**Finding the biaxial strain in the (001) plane that gives TiSi3O8 (P2/m) a chosen volume per atom**

Runs in VASP with r2SCAN are used to find the biaxial strain in the (001) plane at which the volume per atom of TiSi3O8 (P2/m) comes to 8.575 Å³, to within 0.007 Å³. Runs are possible only at 0, +0.5, +1 and +1.5 %.

A first run is made at 0 %. It gives 8.440 Å³. So far the result is too low. It is known that stretching a crystal usually gives it more volume. The search therefore moves to +1 %, which gives 8.528 Å³. The last two runs, joined by a straight line, point to about +1.53 %. The run is made at +1.5 %, the nearest setting, and gives 8.573 Å³. This is close enough, and the search ends.